PBE calculations in Quantum ESPRESSO, one candidate at a time, seek a band gap of 2.57 eV (within 0.10 eV) among 11 crystals of space group P-1. Values of formation energy for the candidates, taken from earlier calculations:

```
candidate     formation energy (eV/atom)
NaLiSc4Au2O8                     -2.5197
YW6P4Cl4                         -0.3124
Ta4AgBiO12                       -2.3035
Mg10ZnCdO12                      -2.4032
Sr5Sb3O12                        -2.1830
ScInN2                           -0.7610
MgZnO2                           -1.9848
LuGaAg2O4                        -1.7423
Li8WSnO8                         -1.8871
MgZnH4Se2O10                     -1.1376
YScIn2N4                         -0.7180
```

Among crystals of space group P-1, those with a higher formation energy have mostly had a smaller band gap in earlier results, and the choice of candidates follows this.

Mg10ZnCdO12 comes first and gives 3.04 eV.

Since the value is too high, the search moves to a higher formation energy: MgZnO2 (-1.9848 eV/atom), giving 1.99 eV.

A straight line through the last two results puts the target at a formation energy of about -2.2159 eV/atom. Of those left, Sr5Sb3O12 comes nearest (-2.1830 eV/atom) and gives 0.00 eV.

With Sr5Sb3O12, the result moves away from the target despite its formation energy. The search proceeds. To bring the value up, Ta4AgBiO12 with a lower formation energy (-2.3035 eV/atom) is calculated next: 2.58 eV.

With the result inside the tolerance of the target, this crystal is the one sought. The search took four runs.